Goal: among 8 crystals that contain sulfur, find one whose band gap is 3.11 eV, allowing 0.07 eV either way. We run evGW0@PBEsol in VASP 6.6.1 for one candidate at a time. The crystal structures had been relaxed with HSE06+D3 before these calculations. The mean atomic mass is already known for every candidate, as listed below.

```
candidate,structure,mean atomic mass (u)
In8Se7S,R3m,93.96
HfS2,CdI2 type,80.87
H2C4SN,P2_1/c,12.02
In8SeS7,R3m,76.37
In8Se5S3,Cm,88.10
InS,R-3m,73.44
Ga8Se5S3,P3m1,65.55
SbS2,C2/m,61.96
```

In earlier results for crystals that contain sulfur, the crystals with a smaller band gap were mostly the ones with a higher mean atomic mass, so we use the mean atomic mass to guide the search.

We start with In8Se7S, which gives 1.19 eV.

The result is below the target, so we move to a lower mean atomic mass and try SbS2, at 61.96 u. It gives 1.29 eV.

Too low, so the next candidate should have a lower mean atomic mass. We take H2C4SN (12.02 u) and get 5.19 eV.

The search ends here. From the numbers so far and the rule guiding the search, the crystal we want needs a mean atomic mass somewhere between 12.02 u and 61.96 u. None of the candidates still untested falls in that range, so we are stopping. The best we saw was SbS2, with 1.29 eV.